The aim is to find the share of P replaced by N at which BP (rock salt) has a volume per atom of 8.8 Å³, to within 0.3 Å³. Runs are made with MACE-MPA-0 in MACE 0.3.16. The calculations are limited to 0, 25, 50, 75 and 100 %, and no other settings are possible.

Run 1 is at 100 %. It gives 5.3 Å³.

Next run: 50 %, which gives 8.6 Å³. It was chosen because the first run used a setting at one end of the range and gave too low a value, so all remaining candidates lie on one side. Since this lies within the tolerance, the setting is accepted and the search ends.